Among 8 crystals of space group I-4m2, which one has a minimum direct gap close to 1.35 eV? We accept anything within 0.04 eV. Each run is a PBE0 calculation in PySCF 2.15.1. The atoms were not relaxed in these runs. That step had been done before, with r2SCAN.

For each candidate, the mean atomic mass is already known. Here it is:

| candidate | mean atomic mass (u) |
|---|---|
| Al3Sb2As | 66.56 |
| Sc2GeTe4 | 96.13 |
| Ga3As2P | 65.00 |
| Al2BSb3 | 71.68 |
| Al2InSb3 | 89.01 |
| In3As2P | 87.55 |
| Al2GaSb3 | 81.49 |
| Al3As2P | 43.63 |

Among crystals of space group I-4m2, earlier results link the two properties. A higher mean atomic mass mostly comes with a smaller minimum direct gap. That guides the next choice.

We calculate Al3Sb2As first and get 2.27 eV. That is too high. So we want a crystal whose mean atomic mass is higher. We take Al2InSb3, with a mean atomic mass of 89.01 u. It gives 2.04 eV. Above target. We go to Sc2GeTe4, with its higher mean atomic mass of 96.13 u, and get 1.37 eV. That does it. Sc2GeTe4 gives 1.37 eV, which counts as 1.35 eV. We needed three runs.